## A wanted formation energy and where to find it among crystals of space group Imm2 that contain oxygen

In this example we search 9 crystals of space group Imm2 that contain oxygen for a formation energy of −1.5871 eV/atom, allowing 0.0500 eV/atom, and we calculate the formation energy of one candidate at a time with MACE-MPA-0 in MACE.

Each candidate's volume per atom is already available from earlier calculations, and the table below sets these values out.

```json
[
  {"candidate": "Sr2OsS2O2", "volume per atom (Å³)": 19.055},
  {"candidate": "In4AgAu3O8", "volume per atom (Å³)": 15.583},
  {"candidate": "Si3GeO8", "volume per atom (Å³)": 8.494},
  {"candidate": "Rb2Al2As2O7", "volume per atom (Å³)": 18.650},
  {"candidate": "BaRu2PbO6", "volume per atom (Å³)": 13.151},
  {"candidate": "Na2Bi2S3O", "volume per atom (Å³)": 21.962},
  {"candidate": "GeSnO4", "volume per atom (Å³)": 11.149},
  {"candidate": "SrCaCu3O5", "volume per atom (Å³)": 12.169},
  {"candidate": "NaLi3Cu4O4", "volume per atom (Å³)": 13.083}
]
```

Earlier results for crystals of space group Imm2 that contain oxygen show that those with a larger volume per atom mostly have a higher formation energy, and this guides our choice among the candidates.

We start with BaRu2PbO6, whose formation energy comes out as −1.4625 eV/atom.

Since the result is too high, NaLi3Cu4O4 comes next. Its volume per atom of 13.083 Å³ is smaller. The calculation gives −1.1982 eV/atom.

Contrary to the rule of thumb, NaLi3Cu4O4 took us further from the target, which shows that the volume per atom does not decide everything. The search goes on. Since the result is too high, GeSnO4 comes next. Its volume per atom of 11.149 Å³ is smaller. The calculation gives −1.7612 eV/atom.

The straight line through the two most recent results reaches the target at a volume per atom of about 11.747 Å³. Choosing the nearest remaining crystal, SrCaCu3O5 with 12.169 Å³, we find −1.5917 eV/atom.

The result lies close enough to the target of −1.5871 eV/atom, and this crystal is therefore the one sought.